**Matching a required surface energy within a set of films with (10-10) faces**

The task is to find which of 12 films with (10-10) faces has a surface energy of 0.410 J/m², within 0.070 J/m². The surface energy is calculated with MACE-MPA-0+D3(BJ) in MACE, one candidate at a time.

For each candidate, the mean nearest-neighbour distance is already known from previous calculations, and the table below gathers them.

| candidate | crystal structure | film | mean nearest-neighbour distance (Å) |
|---|---|---|---|
| In6SbAs2P3(10-10) | P31m | 6.4 Å | 2.57 |
| AlInCu2O4(10-10) | P-3m1 | 10.6 Å | 1.90 |
| InP(10-10) | wurtzite | 14.6 Å | 2.53 |
| Al3GaIn2N6(10-10) | P31m | 9.9 Å | 1.91 |
| GaSb(10-10) | wurtzite | 11.4 Å | 2.63 |
| CaMgO2(10-10) | R-3m | 4.6 Å | 2.06 |
| ScAl2Ga3N6(10-10) | P31m | 4.8 Å | 1.86 |
| GaInO3(10-10) | P6_3/mmc | 8.6 Å | 1.98 |
| ScInO3(10-10) | P6_3/mmc | 12.0 Å | 2.08 |
| RhAgO2(10-10) | P6_3/mmc | 13.2 Å | 2.05 |
| Cs2ScCoBr6(10-10) | P-3m1 | 19.7 Å | 2.86 |
| GeS2(10-10) | P3_221 | 11.5 Å | 2.23 |

Within films with (10-10) faces, earlier results show a larger mean nearest-neighbour distance mostly paired with a lower surface energy, and this is what guides the choice here.

First we calculate RhAgO2(10-10), which gives 1.179 J/m².

Since the value is too high, the next candidate is InP(10-10), with a larger mean nearest-neighbour distance of 2.53 Å. Its result is 0.721 J/m².

The two latest results, taken on a straight line, point to a mean nearest-neighbour distance of roughly 2.86 Å. We choose Cs2ScCoBr6(10-10), whose mean nearest-neighbour distance of 2.86 Å is the nearest remaining, and obtain 0.192 J/m².

A straight line through the last two results puts the target at a mean nearest-neighbour distance of about 2.72 Å. Of the remaining candidates, GaSb(10-10) comes nearest, at 2.63 Å, and it gives 0.593 J/m².

Taken as a whole, the search leads to a plain conclusion. According to both the results and the rule that steered the search, a crystal meeting the target of 0.410 J/m² would need a mean nearest-neighbour distance between 2.63 Å and 2.86 Å. None of the remaining candidates has a mean nearest-neighbour distance in that range, so no further run followed the four runs already made. Of the crystals computed, GaSb(10-10) came closest, with 0.593 J/m².